Finding the biaxial strain in the (100) plane that gives HfSi2Ge4SnO16 (Cm) a chosen density

We look for the biaxial strain in the (100) plane at which the density of HfSi2Ge4SnO16 (Cm) reaches 6.58 g/cm³ within 0.01 g/cm³, and answer this with PET-OMAD-S calculations in UPET. Only the settings -3, -2, -1 and 0 % are open to calculation.

The search begins at 0 %, where the result is 6.41 g/cm³.
The value so far is too low. Since stretching a crystal usually lowers its density, the next run moves to -2 %, which gives 6.58 g/cm³.
This lies within the tolerance of the target, so the search ends.